Screening crystals of three elements for a chosen band gap

The question is which of 13 crystals of three elements has a band gap of 1.9 eV, within 0.2 eV. The band gap is calculated for one candidate at a time with SCAN in GPAW 26.7.0. The crystal structures were relaxed beforehand with HSE06.

The mean atomic mass, known beforehand for all candidates, is given in the table below.

```
candidate  structure  mean atomic mass (u)
GaAgO2      P6_3/mmc                    52
Li2SnTe3          Cm                    86
LuVO4       I4_1/amd                    48
SrCrO2        P4/mmm                    43
MgGeP2         I-42d                    40
InAgS2         I-42d                    72
CaCu2Te2       P-3m1                    84
HfSiO4      I4_1/amd                    45
GaInS2           R3m                    62
GaBN2          P-4m2                    27
TiSiO4         F-43m                    23
HfSiO4         F-43m                    45
AlAgO2      P6_3/mmc                    42
```

In earlier results for crystals of three elements, those with a higher mean atomic mass have mostly had a smaller band gap, and this guides the choice here.

1. Starting with TiSiO4, the calculation gives 4.7 eV.
2. As the result lies above the target, the search continues with GaAgO2, where the mean atomic mass is higher at 52 u, and obtains 1.0 eV.
3. That is too low, so the next candidate should have a mean atomic mass that is lower: SrCrO2, with 43 u. It gives 0.8 eV.
4. This is a step away from the target for SrCrO2, which the rule of thumb did not predict, so the mean atomic mass is not the whole story. The search continues with the remaining candidates. Being too low, this calls for a candidate with a mean atomic mass that is lower. MgGeP2, at 40 u, gives 1.7 eV.

Since this meets the target value 1.9 eV, the search is finished.